### How the volume per atom of KNaPt4Se3S3 (Cm) depends on biaxial strain in the (001) plane

The target is a volume per atom of 24.02 Å³ for KNaPt4Se3S3 (Cm), within 0.04 Å³. I varied the biaxial strain in the (001) plane and calculated each setting with PBE in GPAW 26.7.0. The settings available to me are -1.6, -0.8, 0, +0.8 and +1.6 %, and nothing in between.

The first run, at +1.6 %, gives 24.56 Å³. Right now the value is too high. Since stretching a crystal usually gives it more volume, I moved to +0.8 %. The value there is 24.38 Å³. Drawing a straight line through the last two points puts the target near −0.80 %. The nearest setting I can use is −0.8 %. It gives 24.01 Å³. That result meets the target within the tolerance. No further runs are needed.